### Controlling the density of HfS2 (CdI2 type) through the share of Hf replaced by Ti

We searched for the share of Hf replaced by Ti that brought the density of HfS2 (CdI2 type) to 4.17 g/cm³, within 0.10 g/cm³, using rev-vdW-DF2 calculations performed with CP2K 2026.2. The grid of settings comprised 0, 25, 50, 75 and 100 % only.

The search began at 25 %, where the value was 5.59 g/cm³.

As the first result lay above the target and its dependence on the setting was not yet known, the next run was made at 75 %. This gave 4.14 g/cm³. This agreed with the target of 4.17 g/cm³ within the tolerance, and no more runs were needed after two runs.